**Locating the biaxial strain in the (001) plane at which Li2Si2O5 (Ccc2) reached the desired density**

In this section, the biaxial strain in the (001) plane was sought at which the density of Li2Si2O5 (Ccc2) reached 2.33 g/cm³ to within 0.01 g/cm³. The runs were made with rigid-ion Morse in LAMMPS 22 Jul 2025. Only the settings 0, +1, +2 and +3 % were open to calculation.

The first run, at 0 %, gave 2.40 g/cm³. The value obtained so far was too high. Since stretching a crystal usually lowers its density, the next run used +1 %, which gave 2.36 g/cm³. A linear estimate from the last two runs placed the target near +1.7 %. The run was made at the nearest available setting, +2 %, and gave 2.33 g/cm³. Since the value was within the tolerance, the search concluded, having required three runs in all.